# Finding a target density for Sr2ScReO6 (Fm-3m) by varying the biaxial strain in the (001) plane

We want to find the biaxial strain in the (001) plane at which Sr2ScReO6 (Fm-3m) has a density of 6.129 g/cm³, allowing 0.010 g/cm³ either way. Each run is a calculation with SevenNet-l3i5 in SevenNet. Runs are available at 0, +0.75, +1.5 and +2.25 % and at no other settings.

Starting at +0.75 %, the calculation returns 6.217 g/cm³.

It helps to recall that stretching a crystal usually lowers its density. With the value too high, this points us toward +2.25 %, which gives 6.091 g/cm³.

The straight line through our last two points crosses the target near +1.80 %. Running at +1.5 %, the closest setting, gives 6.155 g/cm³.

No setting reaches the target within the tolerance. The target of 6.129 g/cm³ lies between the results for the neighbouring settings +1.5 % and +2.25 %, but neither result is close enough. The closest is +1.5 %, with 6.155 g/cm³. A straight line between the two results reaches the target at about +1.80 %.